### Search among crystals of space group Cm for a set longitudinal speed of sound

The search covers 11 crystals of space group Cm, and ends when a candidate with a longitudinal speed of sound of 6.0 km/s, within 0.1 km/s, is found. Each PET-OMAD-S calculation is done in UPET. For each candidate, the mean atomic mass is known in advance:

```
candidate    mean atomic mass (u)
Ba2Mg4Bi3As                 107.4
AlIn2BSb4                    94.3
Sc5AlN6                      28.0
In6SbAs5                     98.8
YGaN2                        46.7
Al2In6Sb7As                 104.4
AlGaInN3                     42.3
Ge7Pb3C2                     96.2
SiGe3Sn2                     80.6
TiSn3Se4S4                   70.7
Si3Ge3SnC                    54.1
```

Earlier results for crystals of space group Cm show that those with a higher mean atomic mass mostly have a lower longitudinal speed of sound, which guides the choice of candidate.

First, AlGaInN3 is calculated: 6.9 km/s. This is too high, so a crystal with a higher mean atomic mass is tried next: Si3Ge3SnC, whose mean atomic mass is 54.1 u. It gives 5.8 km/s. A straight line through the last two results puts the target at a mean atomic mass of about 52.0 u. Of the candidates left, YGaN2 comes nearest (46.7 u), and it gives 6.0 km/s. The search is complete after three runs, as this is the crystal sought.